The task is to find the biaxial strain in the (001) plane at which ScInN2 (P-4m2) has an elastic constant C11 of 231.6 GPa, to within 0.5 GPa. Calculations with PBEsol, run in Quantum ESPRESSO 7.5, are used for this. Runs can be carried out at -1, -0.5, 0, +0.5 and +1 %, and at no other setting.

Starting at 0 %, the calculation gives 232.6 GPa. The target is lower than this. A second run, at +1 %, is needed to see in which direction to proceed, and it gives 227.4 GPa. With the target enclosed by the runs at 0 % and +1 %, we run at +0.5 %, which lies between them, and obtain 229.9 GPa. The search ends without a match. Between the neighbouring settings 0 % and +0.5 % the result passes the target of 231.6 GPa, yet both results lie outside the tolerance. 0 % comes closest, at 232.6 GPa. Linear interpolation puts the target at about +0.19 %.